We searched for the biaxial strain in the (0001) plane at which AlGa2As2P (P3m1) had a volume per atom of 23.08 Å³, allowing a deviation of 0.04 Å³. All runs used PBE in VASP 6.6.1. We restricted ourselves to -1, -0.5, 0, +0.5 and +1 %, because no calculations could be carried out at any other setting.

At 0 %, the first calculation gave 22.70 Å³. At this point the value was too low. We knew that stretching a crystal usually gives it more volume, so we chose +0.5 % as the next setting, on the side that this pointed to. It gave 22.88 Å³. From the last two points, a straight line gave about +1.06 % for the target. The nearest available setting was +1 %. It gave 23.06 Å³. That result fell within the tolerance of the target, and we ended the search after three runs.